**Screening crystals of space group P3m1 by volume per atom**

Among 14 crystals of space group P3m1, which one reaches a volume per atom of 23.17 Å³ within 0.70 Å³? The volume per atom is calculated for a single candidate at a time, using MACE-MPA-0+D3(BJ) in MACE 0.3.16.

For every candidate we already know the mean atomic mass, given in the following table.

```
candidate     mean atomic mass (u)
GaAlP2                          40
Ga3InTeSe3                      86
SiGe2SnO8                       35
AlInAs2                         73
Mg2Cd4Te3Se3                    93
GaInP2                          62
Mg2Hg4Te3Se3                   123
GaTlS2                          85
Zr5SeS9                         55
Ga7InSe8                        77
LuGaO3                          59
ScInN2                          47
GdScO3                          50
Mg3Se2S                         44
```

To choose the next candidate, we rely on a trend seen in earlier results for crystals of space group P3m1: a higher mean atomic mass mostly comes with a larger volume per atom.

Ga3InTeSe3 goes first, with a volume per atom of 27.02 Å³. To bring the result down, we choose Ga7InSe8, whose mean atomic mass is lower at 77 u. The calculation gives 25.30 Å³. Drawing a straight line through the last two points, we expect the target at a mean atomic mass of roughly 66 u. GaInP2, with 62 u, is nearest among those left. Its result is 23.09 Å³. This is the crystal we were looking for, and the search ends here.